### Finding the share of Ge replaced by Pb that gives Ge4TeSe3 (R3m) a chosen volume per atom

Here the task is to find the share of Ge replaced by Pb that brings the volume per atom of Ge4TeSe3 (R3m) to 28.1 Å³, with a tolerance of 0.3 Å³. The runs are done with PBE in the unnamed plane-wave code. I can only run the calculation at 0, 25, 50, 75 and 100 %, so I will restrict the search to these settings.

At 100 % I obtain 32.0 Å³. My first run used a setting at one end of the range, and the value came out too high. That leaves settings on one side only, so I try 50 % next, which gives 29.6 Å³.

A linear estimate based on the last two runs points to about 19 %. At 25 %, the nearest available setting, the result is 28.1 Å³. This is close enough to the target of 28.1 Å³, and the search ends after three runs.